## Finding the pressure that gives CsCl (CsCl type) a target volume per atom

The goal is the pressure that brings the volume per atom of CsCl (CsCl type) to 27.887 Å³, within 0.300 Å³. We calculate with PBEsol in VASP. A run is possible at 0, 1.5, 3, 4.5 and 6 GPa, and at no setting in between or beyond.

We start at 0 GPa and obtain 33.739 Å³. The value so far is too high. Since pressure lowers the volume per atom, the search moves to 3 GPa, which gives 29.985 Å³. The last two runs, joined by a straight line, point to about 4.7 GPa. The closest available setting, 4.5 GPa, gives 28.792 Å³. A straight line through the two latest runs hits the target at roughly 5.6 GPa. At 6 GPa, the nearest available setting, the result is 27.821 Å³. With this result inside the tolerance, the search is complete.